### Dependence of the density of Sr (bcc) on biaxial strain in the (111) plane

The biaxial strain in the (111) plane at which the density of Sr (bcc) reaches 2.64 g/cm³, within 0.01 g/cm³, is sought by calculations with r2SCAN in VASP. The available settings are limited to -1.5, -0.75, 0, +0.75 and +1.5 %.

The first run, at 0 %, gives 2.61 g/cm³. The value obtained so far is too low. Since stretching a crystal usually lowers its density, -1.5 % was run next, and 2.68 g/cm³ was obtained. The last two runs, joined by a straight line, point to about -0.64 %. The nearest setting that can be used is -0.75 %, where 2.65 g/cm³ is found. The tolerance is met, and the search is concluded after three runs.

All runs are reported below in the sequence in which they were performed.

| strain (%) | density (g/cm³) |
|---|---|
| 0 | 2.61 |
| -1.5 | 2.68 |
| -0.75 | 2.65 |